This page follows a search among 11 crystals that contain bismuth for a minimum direct gap of 1.174 eV, within 0.070 eV. Each candidate gets its own PBE+D3(BJ) calculation in GPAW. We start from the formation energy of each candidate, which earlier calculations provide. These values appear in the table below.

```
candidate,formation energy (eV/atom)
Bi2Sb2Te2SeS3 (Cm),-0.292
BiTeI (P2_1/c),-0.441
AlBiO3 (P4mm),-2.128
Bi5AsTe3Se3 (P3m1),-0.191
BiSeS (C2/m),-0.371
PbBi4Te7 (P-3m1),-0.249
AuBiCl4 (Cmmm),-0.681
AuBiO2 (P3m1),-0.331
Bi2S3 (C2/m),-0.446
TiHgBi2O6 (P4mm),-1.553
Bi4Te3Se2S (Pm),-0.293
```

Earlier results for crystals that contain bismuth show that those with a higher formation energy mostly have a smaller minimum direct gap. We use this to guide the choice.

The first candidate is BiTeI, and its minimum direct gap comes out as 1.077 eV.

Too low, so we pick Bi2S3, with a lower formation energy of −0.446 eV/atom, and get 1.161 eV.

That makes this crystal the one we want, and we stop here.